# The share of N replaced by O at which Si3N4 (I-43d) reaches a target maximum gap near the Fermi level

The question here is which share of N replaced by O sets the maximum gap near the Fermi level of Si3N4 (I-43d) to 3.963 eV, within 0.050 eV, and we answer it with RPBE calculations in GPAW 26.7.0. We use crystal structures that were relaxed beforehand with PBEsol. Only the settings 0, 3.12, 6.25 and 12.5 % are open to calculation.

The first run, at 0 %, gives 4.183 eV. A first result above the target at the outermost setting leaves only one direction open. The search therefore turns to 6.25 % and finds 3.753 eV. From a linear estimate through the last two runs, the target lies at about 3.2 %. The closest setting we can use is 3.12 %, which gives 3.933 eV. The value falls within the tolerance, and the search concludes here.